## Searching crystals that contain indium for a chosen minimum optical phonon frequency

Among 15 crystals that contain indium, one was sought with a minimum optical phonon frequency of 142.3 cm⁻¹, within 4.0 cm⁻¹. The PET-OMAD-S calculations, run in UPET, took one candidate at a time.

Earlier calculations had already given the bulk modulus of each candidate, as listed below.

| candidate | bulk modulus (GPa) |
|---|---|
| AlInSbN (P3m1) | 67.54 |
| YInN2 (R-3m) | 166.46 |
| YScInN3 (I4mm) | 169.78 |
| Ga3InSb3As (R3m) | 49.14 |
| InB3N4 (P-43m) | 269.55 |
| AlIn7N8 (Pm) | 138.20 |
| Ga2In5N7 (R3m) | 139.46 |
| Al3InSb4 (P-4m2) | 48.68 |
| Ba3In2O5F2 (I4/mmm) | 92.13 |
| GaIn2Te2Se (P3m1) | 47.17 |
| LiInTe2 (I-42d) | 26.85 |
| AlIn3Sb2P2 (Amm2) | 53.98 |
| Sc7InN8 (C2/m) | 196.83 |
| In3CuSb2Te2 (P-4m2) | 44.95 |
| Al2In4SbAs5 (Cm) | 54.84 |

For crystals that contain indium, earlier results suggested that a higher bulk modulus usually meant a higher minimum optical phonon frequency, so the search followed that lead.

The calculation for AlIn7N8, the first candidate, gave 63.4 cm⁻¹. With the result too low, the next pick was Sc7InN8, whose bulk modulus was higher at 196.83 GPa. It gave 142.7 cm⁻¹. Sc7InN8 gave 142.7 cm⁻¹, close enough to 142.3 cm⁻¹. In all, two runs were needed.